At which share of Mg replaced by Ba does the volume per atom of MgO (rock salt) reach 19.058 Å³, within 0.600 Å³? You answer this with PBEsol calculations in Quantum ESPRESSO 7.5. For this task, you pick your runs from 0, 25, 50, 75 and 100 % and from nothing else.

Run one uses 100 % and returns 20.927 Å³.
The first value is too high, and the setting behind it already lies at the edge of the range. The remaining candidates all lie on one side, and 75 % comes next. It yields 18.985 Å³.
The value is within the tolerance, and the search ends after two runs.